The question is which of 11 crystals of space group Pm-3m has a bulk modulus of 45.4 GPa, within 7.0 GPa. The bulk modulus is calculated for one candidate at a time with PET-OMat-S in UPET. Earlier calculations provide the mean nearest-neighbour distance for all candidates, listed here.

| candidate | mean nearest-neighbour distance (Å) |
|---|---|
| Al8Pt7Ru | 2.66 |
| Sc3AlGe | 2.72 |
| Al4AsP3 | 2.57 |
| Co4C | 2.01 |
| CdPb3Se4 | 3.06 |
| ZnCd3N | 2.51 |
| CdCu3O4 | 2.21 |
| La4Bi3Sb | 3.32 |
| Mg4N | 2.39 |
| TiO | 2.04 |
| LaB6 | 1.86 |

Among crystals of space group Pm-3m, the mean nearest-neighbour distance and the bulk modulus have mostly moved in opposite directions in earlier results: where the mean nearest-neighbour distance is larger, the bulk modulus is usually lower. The search uses this as a guide.

1. The calculation for ZnCd3N, the first candidate, gives 56.0 GPa.
2. The result is above the target. I turn to a crystal with a larger mean nearest-neighbour distance, Al4AsP3 (2.57 Å), which gives 88.0 GPa.
3. Against the tendency, Al4AsP3 moved the value away from the target. Mean nearest-neighbour distance is clearly not all that counts. I continue. Since the value is too high, a larger mean nearest-neighbour distance is needed. Al8Pt7Ru has 2.66 Å and gives 186.8 GPa.
4. Al8Pt7Ru does not follow the rule of thumb: its result moved away from the target. So mean nearest-neighbour distance is not the whole story. The search goes on. Since the value is too high, a larger mean nearest-neighbour distance is needed. La4Bi3Sb has 3.32 Å and gives 47.0 GPa.

This is the crystal that was looked for, so the search ends here.